Cs2O (R-3m): finding the share of O replaced by N that gives the wanted lattice parameter a

The task is to find the share of O replaced by N that brings the lattice parameter a of Cs2O (R-3m) to 4.1426 Å, within 0.0030 Å. Calculations with PBEsol in VASP answer it. At present the workflow accepts just the settings 0, 8.33, 14.29 and 25 %.

Our first run uses 25 % and returns 4.1843 Å.

At the outermost setting the first run gives a value that is too high. The remaining candidates all lie on one side, and the next run, with 8.33 %, gives 4.1433 Å. This falls within the tolerance, which completes the search in two runs.